## Al3Ir (R-3m): reaching a target work function by varying the thickness of a film with (11-20) faces

For Al3Ir (R-3m), the thickness of a film with (11-20) faces is changed until the work function comes to 4.380 eV, within 0.009 eV. Method: PBEsol. Program: Quantum ESPRESSO. Runs are available only at 4.3, 5.8, 7.2 and 8.6 Å.

At 5.8 Å, the first run gives 4.434 eV.
The value is above the target. With one run the direction is not known, so the second run is at 8.6 Å. Result: 4.322 eV.
Since the target falls between the runs at 5.8 Å and 8.6 Å, 7.2 Å is tried next. It gives 4.375 eV.
That is close enough to 4.380 eV. Search done after three runs.